At what pressure does the volume per atom of Ni (fcc) come to 9.899 Å³? A result within 0.020 Å³ is accepted, and each run is made with PBEsol in Quantum ESPRESSO. It is assumed that runs are possible at 0, 3, 6 and 12 GPa and at no other settings.

At 0 GPa, the calculation yields 10.380 Å³. It is known that pressure lowers the volume per atom. With the current value too high, the setting is therefore moved to 3 GPa, and 10.238 Å³ is obtained.

A straight line through the last two runs reaches the target at about 10.2 GPa. The nearest available setting is 12 GPa, which gives 9.907 Å³. The result agrees with the target within the tolerance, so the search is stopped after three runs.